Which of 10 sheets that contain tellurium has an ionisation energy of 5.474 eV, within 0.050 eV? The ionisation energy is calculated for one candidate at a time with PBE in VASP. The crystal structures had previously been relaxed with PBEsol.

For each candidate, the band gap has already been calculated. The values are as follows.

| candidate | band gap (eV) |
|---|---|
| BiSbTeS2 | 1.194 |
| GaTe | 1.473 |
| ZnTeO4 | 2.083 |
| W2MoTe6 | 1.176 |
| Bi3Sb3Te2Se3S4 | 0.757 |
| Bi2Sb2Te2SeS3 | 1.092 |
| BiSbTeSeS | 1.033 |
| GeSnSb4Te8 | 0.497 |
| CrSnTe3 | 0.164 |
| GeSnSb4Te6Se2 | 0.538 |

Within sheets that contain tellurium, earlier work shows that a higher ionisation energy is mostly found together with a larger band gap, and candidates are chosen accordingly.

For GeSnSb4Te6Se2, the first candidate, the ionisation energy comes out at 4.801 eV. With the result below the target, BiSbTeSeS follows, having a band gap of 1.033 eV, which is larger. Its result is 5.731 eV. Linear estimation from the last two results points to a band gap near 0.896 eV. Bi3Sb3Te2Se3S4, whose band gap is 0.757 eV, is the closest left, and it gives 5.526 eV. The search ended without a match. On the results so far and the rule that guided the search, the wanted crystal should have a band gap between 0.538 eV and 0.757 eV, but none of the untried candidates falls within that range. The closest result was that of Bi3Sb3Te2Se3S4, at 5.526 eV.